Search over share of P replaced by As for a wanted volume per atom of Ni2P (P-62m)

Which share of P replaced by As gives Ni2P (P-62m) a volume per atom of 12.2 Å³ within 0.1 Å³? Runs with PBEsol in Quantum ESPRESSO answer this. Only the settings 0, 33.3, 66.7 and 100 % are available for runs.

The first run, at 66.7 %, gives 11.7 Å³. Too low, direction unknown from one run. Second run at 33.3 % gives 11.2 Å³.

Wrong direction. Next 100 %, on the other side: 12.1 Å³. The search is complete after three runs, as this result lies within tolerance.

Below are all runs, in the order they were made.

| share replaced (%) | volume per atom (Å³) |
|---|---|
| 66.7 | 11.7 |
| 33.3 | 11.2 |
| 100 | 12.1 |